We ask at which biaxial strain in the (0001) plane the mean nearest-neighbour distance of CoCu (P3m1) reaches 2.4740 Å, within 0.0020 Å. We answer this with PBE calculations in GPAW 26.7.0. Calculations are available only at -1.5, -0.75, 0, +0.75 and +1.5 %.

We begin with +0.75 %, which gives 2.4988 Å.

The current result is too high. It is known that stretching a crystal usually moves its atoms apart. This points to -0.75 %, which yields 2.4741 Å. This is within the tolerance, so no further run is needed.